The question was at which share of Ti replaced by Zr the volume per atom of TiPdSn (half-Heusler) reached 20.1 Å³, within 0.1 Å³. It was answered with PBEsol calculations in VASP. Runs were available for 0, 25, 50, 75 and 100 %, and only for these.

A first run was made at 0 %. It gave 19.2 Å³.

The value from the first run was too low. That run had used an extreme setting, so all remaining settings lay on one side of it, and 25 % came next, giving 19.7 Å³.

A straight line through the last two runs reached the target at about 45 %. The nearest available setting was 50 %, which gave 20.1 Å³.

This lay close enough to 20.1 Å³, and the search was ended after three runs.